**AlGaCu2O4 (Imm2): setting the strain normal to the plane by biaxial strain in the (001) plane**

The question is which biaxial strain in the (001) plane brings the strain normal to the plane of AlGaCu2O4 (Imm2) to 0.7 %, within 0.1 %. Calculations with PET-OMat-S in UPET 0.3.1 answer it. The set of possible settings is limited to -1, -0.5, +0.5 and +1 %.

The first run, at −0.5 %, gives 0.3 %.

The value so far is too low. It is known that a crystal that is stretched in a plane usually gets thinner across it. This points to −1 %. The run there gave 0.7 %. The result lies within the tolerance. No further runs are needed.